The question here is which volume per atom gives In (diamond) a pressure of 3.1 GPa, within 0.2 GPa. It is answered by a series of RPBE calculations in the unnamed plane-wave code. Calculations are available only at the settings 35.67, 37.293, 38.913, 40.535, 42.156, 43.777 and 45.399 Å³.

Starting at 40.535 Å³, the calculation produces 0.0 GPa. It is established that a smaller volume means a higher pressure. Since the value so far is too low, the search moved to 37.293 Å³, where the calculation gave 1.8 GPa. From the last two runs, a linear estimate puts the target at roughly 35.0 Å³. At 35.67 Å³, the nearest setting available, the result is 3.1 GPa. This is close enough to the target of 3.1 GPa, and the search stops.